For TaNb2N3 (R32), I want the biaxial strain in the (0001) plane that puts the volume per atom at 10.09 Å³, within 0.03 Å³. The runs use PBEsol in GPAW 26.7.0. My calculations cover -3, -2, -1 and 0 % and nothing else.

The first run, at −1 %, gives 10.45 Å³. Because stretching a crystal usually gives it more volume and the current value is too high, the next setting to try is −3 %. It gives 10.11 Å³. This is within the tolerance, so I stopped after two runs.